# The density of crystals of space group C2 that contain selenium: a screening study

PBE+D3 calculations in CP2K 2026.2, done one candidate at a time, are used to find which of 9 crystals of space group C2 that contain selenium has a density within 0.050 g/cm³ of 3.323 g/cm³. The table gives the known mean atomic mass of every candidate.

| candidate | mean atomic mass (u) |
|---|---|
| Zn6Te2Se3S | 76 |
| TeSe2 | 95 |
| SiSe2 | 62 |
| Cd3SeS2 | 80 |
| Te2Se | 111 |
| TeSe5 | 87 |
| Hg3SeS2 | 124 |
| Zn6TeSe3S2 | 68 |
| Mg2Cd2Te3Se | 92 |

Earlier results for crystals of space group C2 that contain selenium show that those with a higher mean atomic mass mostly have a higher density, and we use this to guide the choice.

First, Mg2Cd2Te3Se is calculated, with a result of 4.688 g/cm³. The result is too high. Going to a lower mean atomic mass leads us to Zn6TeSe3S2 (mean atomic mass 68 u), with a result of 5.028 g/cm³. With Zn6TeSe3S2, the result moved the wrong way. The rule of thumb is only a rough guide, and the mean atomic mass is not all that matters. We carry on. Because the last result is too high, the next choice is SiSe2, a crystal with a lower mean atomic mass (62 u). It gives 3.324 g/cm³. With this result inside the tolerance, the search stops here, after three runs.